Among 10 crystals of space group Amm2, we look for a minimum direct gap of 4.2 eV, within 0.1 eV. The minimum direct gap of each candidate is calculated in turn, with HSE06@PBE in GPAW 26.7.0. Keep in mind that the structures were not relaxed with the same method: the relaxation was done with rev-vdW-DF2. We do know one thing in advance: the mean atomic mass of each candidate, listed below.

```
candidate	mean atomic mass (u)
Sn6SeS5	79
MoSiH4N2	20
AlGa3B2N6	28
HgAsI2N	109
InBN2	38
HgSbI2N	118
MgGe3O4	38
AlB7N8	13
HgPI2N	100
Pb8Se7S	140
```

We can use what is known about crystals of space group Amm2. In earlier results, those with a higher mean atomic mass mostly had a smaller minimum direct gap, and we choose the next candidate accordingly.

1. The search starts at Pb8Se7S, and the minimum direct gap we obtain is 0.7 eV.
2. Too low. We therefore choose MoSiH4N2, with a lower mean atomic mass of 20 u, and obtain 2.9 eV.
3. We fell short, so next comes AlB7N8, whose mean atomic mass of 13 u is lower. Its result is 4.6 eV.

After three runs, the search ends without a match. The results so far, together with the rule that guided the search, place the wanted crystal at a mean atomic mass between 13 u and 20 u, but none of the untried candidates falls in that range. The closest result was that of AlB7N8, at 4.6 eV.